A search among crystals that contain gallium for a specified band gap

Among 10 crystals that contain gallium, a crystal with a band gap of 0.603 eV, within 0.100 eV, is sought. The candidates are calculated individually with LDA in VASP. The formation energy of each candidate is known from earlier calculations and is listed below.

```
candidate    structure  formation energy (eV/atom)
Al2GaNi9        P4/mmm                     -0.4292
Lu2YGaO6         P-6m2                     -3.4247
GaB2PN2           P3m1                     -0.5958
ScAl4GaN6         P3m1                     -1.5748
Ga7InSb8          P3m1                     -0.0964
GaAlN2            R-3m                     -0.9880
GaAuTeSe    I2_12_12_1                     -0.2057
Ga2SiS           I-42d                     -0.3046
Sc2AlGa2N5         R3m                     -1.3556
GaIn7As2P6          Pm                     -0.2250
```

The selection is guided by a trend seen in earlier results for crystals that contain gallium: those with a higher formation energy tend to have a smaller band gap.

Calculation begins with ScAl4GaN6, which gives 2.637 eV.

Since the value exceeds the target, the next candidate has a higher formation energy. This is Ga7InSb8 (-0.0964 eV/atom), which yields 0.000 eV.

Drawing a straight line through the last two points gives a formation energy of approximately -0.4345 eV/atom. Among the candidates not yet calculated, Al2GaNi9 (-0.4292 eV/atom) is nearest, and it gives 0.000 eV.

Being too low, the last result points to a lower formation energy. GaAlN2, with -0.9880 eV/atom, is calculated next and gives 2.402 eV.

On a linear estimate from the last two results, a formation energy of roughly -0.5695 eV/atom is required. The nearest remaining candidate is GaB2PN2, at -0.5958 eV/atom, which yields 0.556 eV.

With this result inside the tolerance, the crystal is identified and the search stops.